The aim is to find the biaxial strain in the (0001) plane at which Si5SnC6 (R3) has a band gap of 2.617 eV, to within 0.020 eV. The runs use GFN1-xTB in tblite. Calculations can be done at -1.6, -0.8, 0, +0.8 and +1.6 % and at no other setting.

The search begins at 0 %, with a result of 2.819 eV. That is too high. One run alone does not tell which way to go, so the next is at −1.6 %. It gives 2.608 eV.

Close enough to the target of 2.617 eV. The search ends after two runs. For exactly 2.617 eV, interpolation between the runs gives roughly −1.532 %.